Which of 15 crystals of space group R3 has a density of 4.33 g/cm³, within 0.20 g/cm³? We calculate the density candidate by candidate with PBE in VASP 6.6.1. For each candidate we already know the mean atomic mass, given below:

| candidate | mean atomic mass (u) |
|---|---|
| TiZn2GeO6 | 34.73 |
| Al3Pd4Si | 66.84 |
| Sc2GeSnO6 | 37.72 |
| LaGaIn2O6 | 53.43 |
| ScRu2BiO6 | 55.21 |
| LaSc2GaO6 | 39.45 |
| Co3NiSn4 | 88.79 |
| MgZnSi2O6 | 24.18 |
| AlBiO3 | 56.79 |
| HfZn2GeO6 | 47.79 |
| HfZn2SnO6 | 52.40 |
| HfZn2PbO6 | 61.24 |
| YGa2BiO6 | 53.33 |
| Mg2ZrHfO6 | 41.43 |
| In4Ni3Pt | 103.80 |

For crystals of space group R3, earlier results link a higher mean atomic mass with a higher density in most cases. The next choice relies on this. We start with HfZn2PbO6. The calculation gives 8.23 g/cm³. Too high. Next comes MgZnSi2O6, with a lower mean atomic mass of 24.18 u. We obtain 4.37 g/cm³. The result lies within the tolerance. We take this crystal as the answer and end the search.